Looking through crystals that contain boron for a set value of longitudinal speed of sound

We are looking for a crystal with a longitudinal speed of sound of 7.692 km/s, give or take 0.200 km/s, among 9 crystals that contain boron. Each candidate is calculated in turn with PET-OMAD-S, using UPET 0.3.1. Earlier calculations give the following values of volume per atom for the candidates.

| candidate | structure | volume per atom (Å³) |
|---|---|---|
| TiB | Pnma | 10.403 |
| Lu2YB6 | R-3m | 11.155 |
| B4AsP3 | Cm | 12.067 |
| InB3P4 | I-42m | 14.304 |
| InB3As4 | P-43m | 16.980 |
| InBSbN | P3m1 | 17.039 |
| ZnB12C2 | R-3m | 7.706 |
| Y2MgB6 | R-3m | 11.156 |
| Y3ZrB8 | P6/mmm | 11.334 |

Among crystals that contain boron, a larger volume per atom has mostly gone with a lower longitudinal speed of sound in earlier results. The search uses this as a guide.

The first candidate is B4AsP3, and its longitudinal speed of sound comes out as 9.407 km/s. Since that is too high, InB3P4 is run next for its larger volume per atom (14.304 Å³). It gives 7.823 km/s. This crystal meets the target of 7.692 km/s, so no further candidates need checking.